Which of these 9 crystals that contain zinc comes to a minimum direct gap of 0.58 eV, within 0.09 eV? Each is calculated in turn with PBE using VASP 6.6.1.

For each candidate, the volume per atom is already known from previous calculations:

```json
[
  {"candidate": "ZnCdSiO4", "structure": "Pmma", "volume per atom (Å³)": 11.456},
  {"candidate": "Mg4ZnO5", "structure": "I4/m", "volume per atom (Å³)": 9.703},
  {"candidate": "Zn6HgTe7", "structure": "R3m", "volume per atom (Å³)": 30.500},
  {"candidate": "SrYTaZnO6", "structure": "F-43m", "volume per atom (Å³)": 12.845},
  {"candidate": "Zn3CdSe4", "structure": "Amm2", "volume per atom (Å³)": 25.139},
  {"candidate": "ZnCd2Te3", "structure": "P6_3mc", "volume per atom (Å³)": 33.993},
  {"candidate": "Sr2ZnN2", "structure": "I4/mmm", "volume per atom (Å³)": 19.424},
  {"candidate": "Mg3Zn2CdTe6", "structure": "Pm", "volume per atom (Å³)": 33.104},
  {"candidate": "Zn3Cd5Se8", "structure": "Cm", "volume per atom (Å³)": 27.333}
]
```

Earlier results for crystals that contain zinc show that those with a larger volume per atom mostly have a smaller minimum direct gap. This guides the choice among the candidates.

1. Starting with Mg3Zn2CdTe6, we obtain a minimum direct gap of 1.18 eV.
2. The result is above the target. We turn to ZnCd2Te3, whose volume per atom is larger at 33.993 Å³, and obtain 0.59 eV.

The result for ZnCd2Te3, 0.59 eV, meets the target of 0.58 eV after two runs.